## Finding a crystal with the wanted bulk modulus among crystals of space group Cm that contain tin

Using PET-OMAD-S in UPET, we go through 12 crystals of space group Cm that contain tin one by one, looking for a bulk modulus of 55.74 GPa within 1.00 GPa. From earlier calculations, the formation energy is already known for every candidate:

```
candidate,formation energy (eV/atom)
GeSn2TeSe3,-0.270
Ga2CdSnSb4,-0.039
Ge11Sn3,0.030
Sn5Pb5Te4S6,-0.409
TiSn3TeSe3S4,-0.540
GeSn3Pb3,0.160
In2CdSnSb4,-0.028
GeSnPb3C3,1.142
Si5Ge5Sn2,0.076
Ge3SnS4,-0.340
Tl2CdSnSb4,0.096
Si5GeSnPb,0.194
```

Earlier results for crystals of space group Cm that contain tin show that those with a higher formation energy mostly have a higher bulk modulus, which helps choose where to look next.

The first candidate is TiSn3TeSe3S4, and its bulk modulus comes out as 36.78 GPa.

That is too low, so a crystal with a higher formation energy is next: Ge11Sn3, whose formation energy is 0.030 eV/atom. It gives 56.19 GPa.

This is the crystal we were looking for, so the search stops here.